**Control of the mean nearest-neighbour distance of KSrCO3F (P-6m2) by the strain along [0001] under uniaxial stress**

Which strain along [0001] under uniaxial stress gives KSrCO3F (P-6m2) a mean nearest-neighbour distance of 1.8663 Å, within 0.0020 Å? Runs with CHGNet 0.3.0 in the chgnet package settle the question. Calculations are available only at the following settings: 0, +1.5, +3 and +4.5 %.

The search begins at 0 %, with a result of 1.8512 Å.

Because stretching a crystal usually moves its atoms apart and the value so far is too low, +1.5 % is the setting to try next. It gives 1.8649 Å.

The result meets the target of 1.8663 Å within the tolerance, so no further run is needed. The search took two runs.